To find which of 13 gallium-doped crystals reaches a maximum gap near the Fermi level of 2.94 eV to within 0.10 eV, candidates were calculated in turn using PBEsol as implemented in Quantum ESPRESSO 7.5. For each candidate, the distance to the site's neighbours had already been calculated. These values are as follows.

| candidate | crystal structure | defect | mean distance to neighbours (Å) |
|---|---|---|---|
| ZnCdSiGeO6 | R3 | Ga-doped, cell of 40 atoms | 1.98 |
| SiGeO4 | Cmmm | Ga-doped, +1% biaxial strain in the (001) plane, cell of 24 atoms | 1.94 |
| Si3GeO8 | C2 | Ga-doped, cell of 24 atoms | 1.83 |
| SnC | P6_3mc | Ga-doped, cell of 32 atoms | 2.08 |
| ScNbSi2O8 | I-4m2 | Ga-doped, cell of 36 atoms | 1.80 |
| Si5Ge3 | P-43m | Ga-doped, cell of 32 atoms | 2.41 |
| Sc3InN4 | C2/m | Ga-doped, cell of 32 atoms | 2.20 |
| ScN | P6_3/mmc | Ga-doped, cell of 32 atoms | 2.14 |
| ScZnInO4 | R3m | Ga-doped, cell of 28 atoms | 1.91 |
| TiSiO4 | F-43m | Ga-doped, cell of 24 atoms | 1.80 |
| HfTiO4 | P2_12_12 | Ga-doped, cell of 24 atoms | 2.01 |
| Sc2AlInN4 | Pmm2 | Ga-doped, cell of 32 atoms | 2.22 |
| ZnIn2Se4 | I-4 | Ga-doped, +0.75% biaxial strain in the (001) plane, cell of 35 atoms | 2.46 |

The choice was guided by earlier results for gallium-doped crystals, in which a larger distance to the site's neighbours usually accompanied a smaller maximum gap near the Fermi level.

The first candidate is Ga-doped SiGeO4, whose maximum gap near the Fermi level comes out as 2.81 eV. Since the value falls short of the target, the next candidate is Ga-doped ScZnInO4, whose distance to the site's neighbours is smaller at 1.91 Å. Its result is 1.83 eV. The result for Ga-doped ScZnInO4 moved away from the target, contrary to the rule of thumb, which shows that the distance to the site's neighbours is not the only factor. Since the value falls short of the target, the next candidate is Ga-doped ScNbSi2O8, whose distance to the site's neighbours is smaller at 1.80 Å. Its result is 2.91 eV. Its result meets the target of 2.94 eV within the tolerance, which identifies it as the crystal sought.